**Hunting for a particular lattice parameter a among crystals of space group P4/m that contain oxygen**

Which of 8 crystals of space group P4/m that contain oxygen has a lattice parameter a of 5.831 Å, to within 0.010 Å? To find out, the lattice parameter a is calculated for one candidate at a time with PBE in Quantum ESPRESSO 7.5. The candidates and their known values of mean atomic mass are these:

| candidate | mean atomic mass (u) |
|---|---|
| Sr4Zr2SnPbO12 | 52.5 |
| Na2TaNbO6 | 41.6 |
| Li2TaPO6 | 32.2 |
| Li2TaSbO6 | 41.3 |
| Li2TaNbO6 | 38.4 |
| Li2TaVO6 | 34.2 |
| Li2TaAsO6 | 36.6 |
| TaNbAg2O6 | 58.6 |

Earlier results for crystals of space group P4/m that contain oxygen show that those with a higher mean atomic mass mostly have a larger lattice parameter a as well, which helps to guide the choice.

First up is Li2TaNbO6: its lattice parameter a comes out at 5.419 Å.

Too low, so we turn to a higher mean atomic mass, choosing Sr4Zr2SnPbO12 (52.5 u), which gives 5.833 Å.

This is the crystal being sought, so the search ends here.